Our task is to find, among 9 crystals of space group Pm, a crystal whose bulk modulus is 59.6 GPa, within 5.0 GPa. We use PET-MAD-S 1.6 in UPET 0.3.1 and calculate one candidate after another. Here is the mean nearest-neighbour distance for each candidate, as found in earlier calculations:

| candidate | mean nearest-neighbour distance (Å) |
|---|---|
| ZrHfCN | 2.2812 |
| Sn2Pb2TeSeS2 | 2.8147 |
| CdSn2Pb3S6 | 2.8204 |
| Ga2In2SbAs3 | 2.5312 |
| Ta2W2Si5Ge3 | 2.6388 |
| GaIn5Sb3P3 | 2.5943 |
| Ga4In2As5P | 2.4501 |
| Cu2Ag3AuSn2 | 2.7770 |
| InCu3Ag2Sn2 | 2.6618 |

We can use a trend seen in earlier results for crystals of space group Pm. Those with a larger mean nearest-neighbour distance mostly have a lower bulk modulus, which tells us where to look.

The first candidate is GaIn5Sb3P3, which gives 53.2 GPa. Too low. So we look for a smaller mean nearest-neighbour distance and choose Ga2In2SbAs3, at 2.5312 Å. Its result is 54.1 GPa. To bring the value up, we go to a crystal with a smaller mean nearest-neighbour distance: Ga4In2As5P, at 2.4501 Å. This gives 61.4 GPa. So this is the crystal we were looking for, and the search stops here after three runs.